**Locating a specified substitution energy among lead-doped crystals**

Which of 13 lead-doped crystals has a substitution energy of 4.05 eV within 0.20 eV? Candidates are calculated one at a time with PBE in VASP 6.6.1.

Candidate changes in volume per atom from earlier calculations are tabulated below.

```
candidate  crystal structure                                                                defect  change in volume (%)
MgAl3B8               P6/mmm                                            Pb-doped, cell of 48 atoms                 3.828
YAl4GaN6                  Cm                                            Pb-doped, cell of 24 atoms                 5.318
GaAlN2                   R3m                                            Pb-doped, cell of 28 atoms                 4.302
AlInAs2                  R3m  Pb-doped, −1.2% biaxial strain in the (0001) plane, cell of 28 atoms                 1.347
TiAl                 WC type                                            Pb-doped, cell of 36 atoms                 1.802
HfSnO4                Pmn2_1                                            Pb-doped, cell of 24 atoms                 1.908
AlIn2As2P               P3m1                                            Pb-doped, cell of 24 atoms                 2.174
In2O3                   R-3c                                            Pb-doped, cell of 30 atoms                 1.961
Ti2CN                   R-3m                                            Pb-doped, cell of 28 atoms                 4.346
Li2BrCl               P4/mmm                                            Pb-doped, cell of 32 atoms                15.581
Al3CuPt                P-3m1                                            Pb-doped, cell of 30 atoms                 2.820
GeSb4Te4               P-3m1                                            Pb-doped, cell of 36 atoms                 0.119
In                     I-43m                                            Pb-doped, cell of 29 atoms                 0.274
```

The choice of candidate follows a trend seen in earlier results for lead-doped crystals. There, a larger change in volume per atom mostly comes with a higher substitution energy.

1. Pb-doped In2O3 is calculated first. Its substitution energy is 1.94 eV.
2. Since the value falls short of the target, Pb-doped Ti2CN is chosen next for its larger change in volume per atom of 4.346 %. Result: 9.06 eV.
3. From a straight line through the two latest results, the target corresponds to a change in volume per atom of about 2.668 %. The next candidate is Pb-doped Al3CuPt, at 2.820 %, with a result of 2.63 eV.
4. A straight line through the last two results places the target at a change in volume per atom of about 3.157 %. Of the remaining candidates, Pb-doped MgAl3B8 is nearest, at 3.828 %, and gives 4.06 eV.

The target of 4.05 eV is met by this crystal, and the search stops here.